## Finding the strain along [001] under uniaxial stress that gives TlBr (rock salt) a chosen electronic permittivity

This section asks what strain along [001] under uniaxial stress brings the electronic permittivity of TlBr (rock salt) to 5.442. A tolerance of 0.010 applies, and the calculations use PBEsol in VASP. The accessible settings are limited to -1.2, 0, +1.2 and +2.4 %.

The search begins at +1.2 %, which yields 5.310. Since the value is too low and one run gives no trend, a further run follows at -1.2 %. It gives 5.444. The run at -1.2 % meets the target with a value of 5.444. This required two runs in total. Interpolation between the calculated points gives about -1.16 % for a value of exactly 5.442.